Screening of crystals of space group C2/m with respect to density

Which of 9 crystals of space group C2/m has a density of 8.6 g/cm³, within 0.2 g/cm³, was determined by calculating the density of the candidates one by one with PBE+D3(BJ) in VASP.

The following table gives the known mean atomic mass for each candidate.

```
candidate	mean atomic mass (u)
Mo2Se3S	76.81
PtSn3S8	67.31
InBr3	88.63
InAg	111.34
Nb2SnS6	55.21
Hf2VSe6	97.97
HfPtTe4	147.33
PtSn3Te8	131.00
NbPtTe4	133.06
```

Among crystals of space group C2/m, a higher mean atomic mass has been found in earlier results to go mostly with a higher density, and the selection was guided accordingly.

The search was started with InBr3, giving 4.7 g/cm³.

As the value was too low, HfPtTe4 was taken next because of its higher mean atomic mass of 147.33 u. A value of 8.9 g/cm³ was obtained.

Fitting a straight line to the last two results pointed to a mean atomic mass of about 143.14 u. Next was NbPtTe4, with 133.06 u, the nearest available. Result: 8.6 g/cm³.

With this value, the crystal sought was found, and no further candidates were examined.